NbGa3 (I4/mmm): the biaxial strain in the (001) plane required for a given c-axis phonon-limited resistivity at 300 K

It was to be found at which biaxial strain in the (001) plane the c-axis phonon-limited resistivity at 300 K of NbGa3 (I4/mmm) comes to 18.2 μΩ cm, within 0.4 μΩ cm. For this, calculations were run with PBEsol in the unnamed code. Runs can only be carried out at the following settings: -1.5, -0.75, 0, +0.75 and +1.5 %.

A first run was made at 0 % and gave 23.0 μΩ cm. Too high a value was obtained, and one run does not show which way to go. A second run at -1.5 % gave 18.4 μΩ cm. This lies within the tolerance, and the search was stopped after two runs.